# Searching crystals that contain sulfur for a given band gap

Exercise: which of 10 crystals that contain sulfur has a band gap of 0.97 eV, within 0.10 eV? The band gap is calculated with HSE06 in VASP 6.6.1, one candidate at a time. All crystal structures had first been relaxed with PBEsol. Known beforehand is the mean atomic mass of every candidate:

```
candidate            mean atomic mass (u)
AlIn3S4 (Cc)                        62.46
NaCrS2 (R-3m)                       34.78
Cd3Hg3Te3Se2S (Cm)                 125.98
NaAuS (P6_3/mmc)                    84.01
ZrHfSiGeS2 (Pmm2)                   72.42
MgZnAl4S8 (F-43m)                   32.44
Zn2TeS (P4/mmm)                     72.60
Cu4Hg2GeSnS8 (Amm2)                 68.95
Li2In2Te3S (C2)                     82.30
Mg2ZnHgTe3S (Pmm2)                  91.18
```

Guide: in earlier results for crystals that contain sulfur, the band gap is mostly smaller where the mean atomic mass is higher. The search begins with Zn2TeS, giving 0.00 eV. This is too low, so a crystal with a lower mean atomic mass comes next: AlIn3S4, with a mean atomic mass of 62.46 u. It gives 2.08 eV. Linear estimate from the last two results: a mean atomic mass of about 67.87 u. The closest remaining candidate is Cu4Hg2GeSnS8, at 68.95 u. It gives 0.93 eV. Its value matches 0.97 eV within the tolerance, so this is the crystal looked for.